## Finding the biaxial strain in the (001) plane that gives BaTiO3 (P4mm) a set minimum direct gap

We calculate the minimum direct gap of BaTiO3 (P4mm) with PBE in Quantum ESPRESSO at several values of the biaxial strain in the (001) plane until it equals 2.450 eV within 0.010 eV. Runs are possible only at -0.75, 0, +0.75 and +1.5 %.

First, at 0 %, the result is 2.376 eV. Too low, and one run shows no direction, so a second run follows at +1.5 %: 2.231 eV.

The last two runs, joined by a straight line, point to about -0.77 %. At -0.75 %, the closest available, the result is 2.452 eV. This is within the tolerance of the target, so the search ends.